Selection of a crystal from crystals of two elements by its band gap

Which of 11 crystals of two elements reaches a band gap of 1.972 eV? A deviation of up to 0.300 eV is accepted. The candidates are calculated one after the other, using PBEsol+D3(BJ) in VASP 6.6.1.

For each candidate, the mean atomic mass is already known. It is given below.

| candidate | structure | mean atomic mass (u) |
|---|---|---|
| BeO | zinc blende | 12.5 |
| SnS2 | CdI2 type | 60.9 |
| GeC | P3m1 | 42.3 |
| Si3N4 | P6_3/m | 20.0 |
| InSb | wurtzite | 118.3 |
| BaF2 | fluorite | 58.4 |
| HgSe | wurtzite | 139.8 |
| GaP | zinc blende | 50.3 |
| MgCl2 | P6_3/mmc | 31.7 |
| GeO2 | R32 | 34.9 |
| AlSb | zinc blende | 74.4 |

The choice of candidates relies on earlier results for crystals of two elements. There, the band gap mostly falls as the mean atomic mass rises. Those with a higher mean atomic mass mostly have a smaller band gap.

Run 1: SnS2. Result: 0.989 eV. The last result is too low. A crystal with a lower mean atomic mass is next. This is GeC, with a mean atomic mass of 42.3 u. It gives 1.976 eV. This crystal is the one sought. The search ends after two runs.